Using PBE in VASP, we calculate the effective electron mass of 15 crystals of space group P1 that contain phosphorus one at a time until one reaches 0.43 mₑ, within 0.02 mₑ. For each candidate, the table below lists the band gap obtained in earlier calculations.

```
candidate        band gap (eV)
Al3In3AsP5               1.412
Ga4In4As3P5              0.296
ScAlGaBP4                0.845
Al5In3As4P4              1.278
AlGa3In2As5P             0.297
RbKIn2B2P4H2O18          4.053
Al5GaIn6As2P10           1.074
Ga5Sb2AsP2               0.373
Al4B2P5N                 1.107
GaInP6O18                4.545
Ga5SbAsP3                0.799
AlGa2In3AsP5             0.705
Al2GaIn3P6               1.292
AlIn3As2P2               0.487
Al3GaIn2P2N4             1.381
```

For crystals of space group P1 that contain phosphorus, earlier results indicate that the effective electron mass is mostly larger where the band gap is larger. This relation helps in choosing which candidate to try. We begin with Al4B2P5N, for which the calculation gives 0.47 mₑ. Being above the target, this result leads us to ScAlGaBP4, which has a smaller band gap of 0.845 eV. The calculation returns 0.44 mₑ. The search thus ends with this crystal, which matches the target of 0.43 mₑ within the tolerance. In total it took two runs.